## Finding the pressure that gives TiSi2O6 (C222) a chosen volume per atom

The aim here is to find the pressure at which the volume per atom of TiSi2O6 (C222) reaches 15.44 Å³, to within 0.04 Å³. This was done with calculations using PBEsol in VASP 6.6.1. Because the available runs cover just 0, 2, 4 and 6 GPa, the question can only be answered to the resolution of these settings.

The search began with a run at 0 GPa, giving 15.74 Å³.

It is known that pressure lowers the volume per atom. As the result up to this point was too high, this pointed towards 2 GPa, which gave 15.46 Å³.

This is within the tolerance, so the search ended here.